It was to be found at which biaxial strain in the (001) plane the band gap of HfSn3O8 (C222) comes to 2.519 eV, within 0.004 eV. For this, calculations were run with PBEsol in VASP. Only -2.25, -1.5, -0.75 and 0 % are available as settings for these runs.

A first run was made at −0.75 % and gave 2.467 eV. Too low a value was obtained, and one run does not show which way to go. A second run at −2.25 % gave 2.520 eV. The target of 2.519 eV is met within the tolerance, so no further runs were needed.